The aim is to find which of 9 films that contain palladium has a maximum atomic spin moment of 0.8 μB, within 0.1 μB. The maximum atomic spin moment is calculated with LDA (VWN) in FLEUR, one candidate at a time. The crystal structures were relaxed beforehand with a different method, PBEsol.

Earlier calculations give the density of states near the Fermi level of each candidate, as listed in the following table.

```
candidate       crystal structure                     film  DOS within 0.2 eV of the Fermi level (states/eV per atom)
FePd3(111)             Cu3Au type                    6.6 Å                                                      0.972
Ni3AuPd2(100)                   –  13 Å, Au at the surface                                                      1.526
Co3CuPd(001)                    –   8 Å, Cu at the surface                                                      1.185
Co3NiPd(001)                    –   8 Å, Ni at the surface                                                      1.403
Co3AgPd(001)                    –   8 Å, Ag at the surface                                                      1.165
NiPd(100)                       –  13 Å, Pd at the surface                                                      1.687
Co3Pd2(001)                     –   8 Å, Pd at the surface                                                      1.216
Ti3Au4Pd2(001)                  –  13 Å, Pd at the surface                                                      0.999
MnPd(110)               CsCl type                    4.3 Å                                                      0.518
```

The choice is guided by earlier results for films that contain palladium, in which a higher density of states near the Fermi level was mostly accompanied by a smaller maximum atomic spin moment.

For the first candidate, Co3AgPd(001), the calculated maximum atomic spin moment is 1.8 μB.

The result lies above the target, so the search turns to Co3NiPd(001), whose density of states near the Fermi level of 1.403 states/eV per atom is higher. Its calculated value is 1.8 μB.

Because the last result is too high, the search moves to a crystal with a higher density of states near the Fermi level, namely NiPd(100) (1.687 states/eV per atom). The result is 0.8 μB.

This crystal meets the target of 0.8 μB within the tolerance, and the search ends after three runs.